The biaxial strain in the (001) plane at which Li2O (antifluorite) reaches a target band gap

We ask at which biaxial strain in the (001) plane the band gap of Li2O (antifluorite) reaches 4.772 eV, within 0.008 eV. We answer this with PBEsol calculations in VASP 6.6.1. Calculations are available only at -2, -1, 0, +1 and +2 %.

We start at 0 %. This gives 4.857 eV. The first value is too high. To learn which way to move, we run at −1 %. This gives 4.862 eV. The last step went the wrong way. We move to the other side, to +1 %. It gives 4.777 eV. This is within the tolerance, so no further run is needed.